### ZrTiVN3 (P3m1): choice of strain along [1-100] under uniaxial stress for a target mean nearest-neighbour distance

PET-OMAD-S calculations in UPET 0.3.1 are used to find the strain along [1-100] under uniaxial stress that gives ZrTiVN3 (P3m1) a mean nearest-neighbour distance of 2.1159 Å. A result within 0.0002 Å counts as a match. Only -1.6, -0.8, 0, +0.8 and +1.6 % can be used as settings.

The first calculation is done at 0 %. It gives 2.1147 Å. A value that is too low calls for a change of setting. It is known that stretching a crystal usually moves its atoms apart. This points to +0.8 %. With +0.8 %, the value is 2.1155 Å. The direction was right, the distance too short. A run at +1.6 % gives 2.1160 Å. That is within the allowed distance from 2.1159 Å. The search is complete.